The runs below search 14 crystals with the antifluorite structure for one with a transverse speed of sound of 1.391 km/s, within 0.100 km/s. Candidates are taken in turn, and each is calculated with PBE in Quantum ESPRESSO. Values of the volume per atom for all candidates, taken from earlier calculations, appear in the following table.

```
candidate  volume per atom (Å³)
Li2O                       8.25
Al2Pd                     17.49
Ga2Au                     19.85
Rb2S                      39.57
Mg2Si                     21.44
Al2Pt                     17.50
Rb2Te                     53.02
Sr2Si                     37.08
In2Cd                     28.68
Li2S                      15.48
Na2S                      23.57
K2O                       22.41
Ba2Si                     42.41
Na2O                      14.69
```

Since earlier results for crystals with the antifluorite structure show that those with a larger volume per atom mostly have a lower transverse speed of sound, the volume per atom served as a guide in choosing the next candidate.

A first calculation, for Na2S, returns 3.138 km/s. That result is too high, so the next candidate is a crystal with a larger volume per atom: Rb2S, whose volume per atom is 39.57 Å³. It gives 1.639 km/s. From a straight line through the previous two points, the target should correspond to a volume per atom of about 42.22 Å³. The candidate nearest to this is Ba2Si, with 42.41 Å³, which gives 1.707 km/s. The result for Ba2Si moved away from the target, against the rule of thumb, which shows that the volume per atom is not all that matters. The search continues from here. Being above the target, this calls for a larger volume per atom. The next candidate is therefore Rb2Te, whose volume per atom of 53.02 Å³ leads to 1.329 km/s. This crystal is therefore the one the search was looking for, found after four runs.